We want the pressure at which GaGeBiS4 (I-4m2) has a lattice parameter a of 5.398 Å. A deviation of up to 0.002 Å is acceptable. The calculations use PBEsol in CP2K. The allowed settings are 0, 0.5, 1 and 1.5 GPa, and no others.

Start with a run at 0 GPa. This gives 5.438 Å.

The value so far is too high. We know that pressure usually shortens the lattice parameters. This tells us which side to search. The next setting is 1 GPa, and it gives 5.411 Å.

From the last two points, a straight line predicts the target at roughly 1.48 GPa. We choose 1.5 GPa, which is closest. The result is 5.399 Å.

That is close enough to 5.398 Å. No further run is needed.